**Searching over pressure for a target minimum direct gap in BaTiO3 (R3m)**

Using PBE in VASP 6.6.1, I searched for the pressure that brings the minimum direct gap of BaTiO3 (R3m) to 2.690 eV, within 0.050 eV. Runs can be done at 0, 3, 6 and 12 GPa and at no other setting.

I began with a run at 0 GPa and got 3.042 eV. The first run, made at the limit of the available settings, produced a value that was too high. All remaining candidates therefore lay on one side of it, and of these I took 6 GPa, which gave 2.580 eV.

The target is enclosed by the results at 0 GPa and 6 GPa, so the next run was at 3 GPa. That gave 2.807 eV. This search ended without a match. 3 GPa and 6 GPa are next to each other among the available settings, and their results enclose 2.690 eV, yet both fall outside the tolerance. I record 6 GPa as the closest, with 2.580 eV. Interpolating linearly between them puts the target at about 4.5 GPa.